**Finding the biaxial strain in the (0001) plane that gives YAlO3 (P3m1) a wanted band gap**

At which biaxial strain in the (0001) plane does the band gap of YAlO3 (P3m1) reach 2.50 eV, within 0.01 eV? We answer this with PBE calculations in CP2K. Only the settings -1, 0, +1 and +2 % are available for runs.

The search begins at 0 %, which gives 2.63 eV. This is above the target, but one point does not give a direction. A second run at −1 % gives 2.70 eV.

Draw a straight line through the last two results: it hits the target near +1.9 %. The nearest setting we can use is +2 %, and it gives 2.50 eV. This meets the target within the tolerance, and the search ends.